Control of minimum direct gap in TaCu3As2I2 (Cmm2) by biaxial strain in the (010) plane

In this example, runs with PBE in Quantum ESPRESSO 7.5 are made at different settings of biaxial strain in the (010) plane until the minimum direct gap of TaCu3As2I2 (Cmm2) lies within 0.004 eV of 0.856 eV. The structures used here come from an earlier relaxation with PBEsol. The admissible settings are -1.5, -0.75, 0, +0.75 and +1.5 %, and no values between them are computed.

Starting at 0 %, the calculation gives 0.838 eV. The value is below the target. Since a single point gives no direction, a second run follows at -1.5 %. It gives 0.689 eV. The last step went the wrong way. The next run is therefore on the other side, at +1.5 %, and gives 0.856 eV. With 0.856 eV at +1.5 %, the target of 0.856 eV is met. In all, three runs were made.